For LaC2 (I4/mmm), the biaxial strain in the (001) plane yielding a basal-plane Drude plasma energy of 5.141 eV to within 0.020 eV is sought. PBEsol calculations with the unnamed code are used for this purpose. Runs could be performed at -1, 0, +1 and +2 % only.

The search is started at -1 %, where 5.481 eV is obtained. The value from the first run at an extreme setting was found to be too high, which left settings on one side only. +1 % was taken next and gave 5.247 eV. The target is estimated at roughly +1.9 % by a straight line through the last two points. The calculation is performed at the nearest available setting, +2 %, giving 5.144 eV. The tolerance is therefore satisfied, and the search was completed after three runs.